**Which share of Se replaced by S gives KLiSe (P4/nmm) the Debye temperature we want**

The task is to find the share of Se replaced by S at which KLiSe (P4/nmm) has a Debye temperature of 305.76 K, within 5.00 K. I use PBEsol calculations in VASP 6.6.1 for it. The available runs cover 0, 25, 50, 75 and 100 %, with nothing in between.

The first result, at 100 %, is 364.77 K. The first run was made at an extreme of the available settings, and the value obtained was too high. Only the settings on one side therefore remain, and 50 % is taken next. It gives 309.01 K. This lies within the tolerance, so I stop the search.